LDA calculations in Quantum ESPRESSO are used to find, among 14 crystals of three elements, one with a density of 4.989 g/cm³. A result within 0.300 g/cm³ counts as a match. Candidates are calculated one by one. Known values of mean atomic mass for the candidates:

```json
[
  {"candidate": "Al4As3P", "structure": "P-43m", "mean atomic mass (u)": 45},
  {"candidate": "Cr3Co3Ir2", "structure": "P-6m2", "mean atomic mass (u)": 90},
  {"candidate": "ZrHfCo4", "structure": "F-43m", "mean atomic mass (u)": 84},
  {"candidate": "MoTeSe", "structure": "R3m", "mean atomic mass (u)": 101},
  {"candidate": "Al2NiRh", "structure": "P4/mmm", "mean atomic mass (u)": 54},
  {"candidate": "Si2GeN4", "structure": "P2_1/m", "mean atomic mass (u)": 26},
  {"candidate": "BeSnS2", "structure": "P-4m2", "mean atomic mass (u)": 48},
  {"candidate": "Ga2HgS4", "structure": "I-4", "mean atomic mass (u)": 67},
  {"candidate": "InAlN2", "structure": "R-3m", "mean atomic mass (u)": 42},
  {"candidate": "Al3InN4", "structure": "Cmmm", "mean atomic mass (u)": 31},
  {"candidate": "Nb4CS3", "structure": "P3m1", "mean atomic mass (u)": 60},
  {"candidate": "Sb2Te2Se", "structure": "R-3m", "mean atomic mass (u)": 116},
  {"candidate": "CaMg3O8", "structure": "R-3", "mean atomic mass (u)": 20},
  {"candidate": "CoWSi", "structure": "half-Heusler", "mean atomic mass (u)": 90}
]
```

Earlier results for crystals of three elements show that a higher mean atomic mass mostly goes with a higher density. This guides the choice of candidates.

First candidate: MoTeSe, with a density of 7.729 g/cm³. Too high. Ga2HgS4 is chosen next for its lower mean atomic mass of 67 u. The result is 5.197 g/cm³. This is within tolerance. The search ends with Ga2HgS4, at 5.197 g/cm³, after two runs.